A target maximum zone-centre phonon frequency without LO shift among crystals of space group P4/mmm that contain copper

Which of 16 crystals of space group P4/mmm that contain copper has a maximum zone-centre phonon frequency without LO shift of 327.1 cm⁻¹, within 5.0 cm⁻¹? The maximum zone-centre phonon frequency without LO shift is calculated for one candidate at a time with PBEsol in GPAW. For each candidate, the mean atomic mass is known in advance, as listed below.

| candidate | mean atomic mass (u) |
|---|---|
| AlCoCu2 | 53 |
| Al2CuPt | 78 |
| CuW | 124 |
| Cu3Ru | 73 |
| CuRu | 82 |
| TiCu2Au | 93 |
| Al4CuRu | 45 |
| Ga2Cu | 68 |
| TaCuIr2 | 157 |
| CsCuICl | 90 |
| Ta2CuW | 152 |
| Al3Cu | 36 |
| TaCo2Cu | 91 |
| CuAu | 130 |
| Al2CoCu | 44 |
| AlCu | 45 |

Among crystals of space group P4/mmm that contain copper, a higher mean atomic mass has in earlier results mostly gone together with a lower maximum zone-centre phonon frequency without LO shift. The search draws on this tendency.

The first candidate is Al2CoCu. Its maximum zone-centre phonon frequency without LO shift comes out as 362.7 cm⁻¹. This is too high, so a crystal with a higher mean atomic mass comes next. It is Cu3Ru, with a mean atomic mass of 73 u, and it gives 257.7 cm⁻¹. The last two results define a straight line. It reaches the target at a mean atomic mass of roughly 54 u, so AlCoCu2, at 53 u, is next. Its value is 328.3 cm⁻¹. This value is close enough to the target of 327.1 cm⁻¹. The search among the crystals ends here.